Which of 10 crystals of space group I-42d has a minimum optical phonon frequency of 34 cm⁻¹ within 4 cm⁻¹? Candidates calculated in turn with PBEsol using Quantum ESPRESSO 7.5. Earlier calculations give the following bulk modulus for the candidates.

```
candidate  bulk modulus (GPa)
LiPN2                     138
AlAgTe2                    50
SiS2                       27
GaInN2                    161
CuGeP2                     95
GaCuTe2                    58
TiZnN2                    172
NaPN2                     134
SiO2                       23
SiSe2                      23
```

Previous results for crystals of space group I-42d: higher bulk modulus, mostly higher minimum optical phonon frequency. Used to order the candidates.

The first candidate, TiZnN2, gives 152 cm⁻¹.

Too high, so the search moves to a lower bulk modulus. CuGeP2, with 95 GPa, gives 97 cm⁻¹.

Above target. The next candidate, AlAgTe2, has a lower bulk modulus of 50 GPa and returns 31 cm⁻¹.

This crystal fits. No further candidates checked.